## Finding the biaxial strain in the (0001) plane that gives SiC (wurtzite) its target band gap

This memo tracks a search: for SiC (wurtzite), what biaxial strain in the (0001) plane brings the band gap to 2.23 eV within 0.01 eV? Each run uses revPBE+D3(BJ) in Quantum ESPRESSO. We did not relax the structures in this step. That had already been done with PBEsol. The settings available for runs are -0.8, 0, +0.8 and +1.6 %, and only those.

Starting point: 0 %, which gives 2.35 eV.

Since the result is too high and a single run gives no direction, we add a run at -0.8 %, which gives 2.24 eV.

That is inside the tolerance, so the search stops here after two runs.